For LiMgAs (half-Heusler), which pressure gives a minimum direct gap of 3.24 eV, within 0.06 eV? We answer this with calculations in GPAW 26.7.0, using MS2. The choice of settings is limited to 0, 5, 10 and 20 GPa, and no further values can be calculated.

The first run, at 5 GPa, gives 2.83 eV. That is too low, and one run does not show which way to go, so a second run is made at 10 GPa. It gives 3.20 eV. Since this is close enough to 3.24 eV, the search ends at this point.